# The band gap of crystals of space group Pm that contain nitrogen and the search for a set value

The search covers 15 crystals of space group Pm that contain nitrogen. Target: a band gap of 1.645 eV, within 0.080 eV. Each run is one LDA calculation in Quantum ESPRESSO for one candidate. These calculations start from structures relaxed with PBE. Each candidate has a known mean atomic mass, as follows:

| candidate | mean atomic mass (u) |
|---|---|
| ZrSi2GeSn2N8 | 40.7 |
| Al3GaP2N2 | 30.1 |
| AlGaIn6N8 | 56.1 |
| AlGa3In4N8 | 50.5 |
| V3In3N8 | 43.5 |
| Sc4Ga3PN8 | 33.3 |
| Sc4Ga3BN8 | 32.0 |
| Zr3Si2GeN8 | 36.8 |
| ZrSi2N4 | 29.1 |
| Al3BP2N2 | 22.7 |
| ScAl2GaN4 | 28.1 |
| Nb3Al2GaN8 | 36.7 |
| HfTiCN | 63.1 |
| Nb3Al3N8 | 33.7 |
| Nb3AlGa2N8 | 39.8 |

Among crystals of space group Pm that contain nitrogen, earlier results link mean atomic mass and band gap: those with a higher mean atomic mass mostly have a smaller band gap. This helps us pick.

For Sc4Ga3BN8, the first candidate, the band gap is 1.912 eV. Since the result is too high, we choose a crystal with a higher mean atomic mass. This is Nb3Al2GaN8, at 36.7 u. Its result is 1.652 eV. This crystal meets the target of 1.645 eV. The search ends after two runs.